We look for a crystal among 10 crystals of space group P3m1 with a mean nearest-neighbour distance of 2.25 Å. A deviation of up to 0.02 Å is accepted. Each candidate is calculated separately with UPET at the PET-OMat-S level.

For all candidates, the mean atomic mass is known in advance:

```
candidate    mean atomic mass (u)
BeHgS2                      68.43
NbSnPbC                    107.71
ScInPN                      51.19
YAuSe2                     110.95
Al2InBP4                    37.94
MnCo5Ni4                    58.44
Mg3Hg3Te5Se                115.97
TiSi3SnC3                   35.86
GePbC                       97.28
MgZnTe2                     86.22
```

In earlier results for crystals of space group P3m1, candidates whose mean atomic mass is higher mostly have a mean nearest-neighbour distance that is larger. We rely on this when choosing.

We start with YAuSe2. The result is 2.70 Å. This is too high. So we pick a crystal with a lower mean atomic mass: MnCo5Ni4, at 58.44 u. It gives 2.46 Å. The result is above the target. The next candidate should have a lower mean atomic mass. We take TiSi3SnC3, whose mean atomic mass is 35.86 u, and get 2.01 Å. A linear estimate from the last two points suggests a mean atomic mass near 47.90 u. The closest remaining crystal is ScInPN, at 51.19 u. The result is 2.28 Å. Since the value is too high, we look for a lower mean atomic mass. Al2InBP4 has 37.94 u. It gives 2.26 Å. This is the crystal the search was after. It took five runs to find it.